We want a crystal among 12 chlorine-doped crystals whose change in volume per atom is 4.8 % to within 0.2 %. Each candidate is calculated separately with PET-MAD-S 1.6 in UPET. Each candidate's distance to the site's neighbours is already available from earlier calculations, as shown here.

```json
[
  {"candidate": "MgZnAl4O8", "crystal structure": "F-43m", "defect": "Cl-doped, cell of 28 atoms", "mean distance to neighbours (Å)": 2.33},
  {"candidate": "HfTaC2", "crystal structure": "R-3m", "defect": "Cl-doped, cell of 28 atoms", "mean distance to neighbours (Å)": 2.54},
  {"candidate": "ZnCdTe2", "crystal structure": "P3m1", "defect": "Cl-doped, cell of 36 atoms", "mean distance to neighbours (Å)": 2.86},
  {"candidate": "BaRuO3", "crystal structure": "P6_3/mmc", "defect": "Cl-doped, cell of 30 atoms", "mean distance to neighbours (Å)": 2.44},
  {"candidate": "ZnCdSeS", "crystal structure": "P3m1", "defect": "Cl-doped, cell of 36 atoms", "mean distance to neighbours (Å)": 2.77},
  {"candidate": "HfTaB2", "crystal structure": "P4/mmm", "defect": "Cl-doped, cell of 32 atoms", "mean distance to neighbours (Å)": 2.51},
  {"candidate": "In2TeC", "crystal structure": "R3m", "defect": "Cl-doped, cell of 28 atoms", "mean distance to neighbours (Å)": 2.91},
  {"candidate": "ZrHfC2", "crystal structure": "R-3m", "defect": "Cl-doped, cell of 28 atoms", "mean distance to neighbours (Å)": 2.57},
  {"candidate": "Zr2HfTiN4", "crystal structure": "P2/m", "defect": "Cl-doped, cell of 32 atoms", "mean distance to neighbours (Å)": 2.48},
  {"candidate": "NbW2CN2", "crystal structure": "P-6m2", "defect": "Cl-doped, cell of 24 atoms", "mean distance to neighbours (Å)": 2.37},
  {"candidate": "CuPN2", "crystal structure": "I-42d", "defect": "Cl-doped, cell of 32 atoms", "mean distance to neighbours (Å)": 2.19},
  {"candidate": "HfTi2N3", "crystal structure": "P-3m1", "defect": "Cl-doped, cell of 24 atoms", "mean distance to neighbours (Å)": 2.41}
]
```

The choice follows a trend from earlier results for chlorine-doped crystals: where the distance to the site's neighbours is larger, the change in volume per atom is mostly smaller. We begin with Cl-doped In2TeC. Its change in volume per atom comes out as -1.0 %. Since the value falls short of the target, we pick Cl-doped MgZnAl4O8, with a smaller distance to the site's neighbours of 2.33 Å. Its result is 4.6 %. This crystal is the match, and the search concludes.